Finding the biaxial strain in the (001) plane that gives Cd2HgS3 (I-4m2) a chosen strain normal to the plane

The aim is to find the biaxial strain in the (001) plane at which the strain normal to the plane of Cd2HgS3 (I-4m2) reaches 2.910 %, within 0.300 %. Calculations with PBEsol in SIESTA 5.4.2 answer this. Runs could be carried out at -2, -1, +1 and +2 % and at no other setting.

The first run, at +2 %, gives -3.199 %. It is known that a crystal that is stretched in a plane usually gets thinner across it. With the current value too low, this fixes the side on which the next setting lies. The run at +1 % gave -1.576 %.

A linear estimate from the last two results points to about -1.8 %. The run at -2 %, the closest available setting, gives 3.089 %. The search is complete after three runs. At -2 %, the value is 3.089 %.

All runs are collected in the following table. They appear in the order in which they were carried out.

| strain (%) | normal strain (%) |
|---|---|
| 2 | -3.199 |
| 1 | -1.576 |
| -2 | 3.089 |